In this protocol the maximum zone-centre phonon frequency without LO shift of 14 crystals of space group I4/mmm is calculated one crystal after the other with PET-MAD-S 1.6 in UPET until one of them reaches 158.46 cm⁻¹ within 20.00 cm⁻¹. For each candidate, the mean nearest-neighbour distance is already known from previous calculations, as the table shows.

| candidate | mean nearest-neighbour distance (Å) |
|---|---|
| V2In | 2.6419 |
| BaGe2P2 | 2.7203 |
| ThCu2Ge2 | 2.5802 |
| V2Ga | 2.5750 |
| Rb3Na2Br5 | 3.1746 |
| Hf4TaN5 | 2.2296 |
| Zr3Ag | 3.0338 |
| BaCu2S2 | 2.5638 |
| V2Al | 2.5566 |
| Ta2V3CN4 | 2.0591 |
| Zn2SnTe3 | 2.8741 |
| MgZr3 | 3.1639 |
| Ru3W2 | 2.6414 |
| Zr2HfTi2N5 | 2.1877 |

Since earlier results for crystals of space group I4/mmm show a lower maximum zone-centre phonon frequency without LO shift mostly accompanying a larger mean nearest-neighbour distance, this relation serves as a guide in the search.

1. The first candidate is Ta2V3CN4, for which the maximum zone-centre phonon frequency without LO shift comes out as 755.93 cm⁻¹.
2. This is too high, so the next candidate should have a larger mean nearest-neighbour distance. We choose MgZr3, whose mean nearest-neighbour distance is 3.1639 Å, and obtain 244.65 cm⁻¹.
3. The result is above the target, so we continue with Rb3Na2Br5, a candidate with a larger mean nearest-neighbour distance (3.1746 Å), and obtain 157.48 cm⁻¹.

That agrees with the target of 158.46 cm⁻¹ closely enough, so this is the crystal in question, and the search stops.